Finding the biaxial strain in the (001) plane that gives LaB6 (Pm-3m) a wanted volume per atom

At which biaxial strain in the (001) plane does the volume per atom of LaB6 (Pm-3m) reach 9.75 Å³, within 0.02 Å³? This is answered with PBEsol calculations in the unnamed plane-wave code. Possible runs are restricted to the settings -2.4, -1.6, -0.8 and 0 %.

The first run, at 0 %, gives 10.06 Å³.

The value so far is too high. Since stretching a crystal usually gives it more volume, the next setting should lie on the side that corrects this, so the next run uses -1.6 %. It gives 9.76 Å³. Since this lies within the tolerance, the setting is accepted and the search ends.